## TeI (single layer): setting the ionisation energy by biaxial strain in its plane

For TeI (single layer), runs with PBEsol in GPAW search for the biaxial strain in its plane that brings the ionisation energy to 5.436 eV, within 0.005 eV. Runs are possible only at -1.5, -0.75, 0, +0.75 and +1.5 %.

First run: −1.5 %, giving 5.328 eV. Too low: that was the outcome of the first run, made at the end of the available range. With the search now confined to one side, −0.75 % is tried next and gives 5.351 eV.

By a linear estimate, the target lies at about +2.02 %. Running at the nearest setting, +1.5 %, yields 5.438 eV. This falls within the tolerance, so the search for 5.436 eV ends with three runs.

All runs described above are listed below in the order in which they were made.

```
strain (%)  ionisation energy (eV)
−1.5                         5.328
−0.75                        5.351
1.5                          5.438
```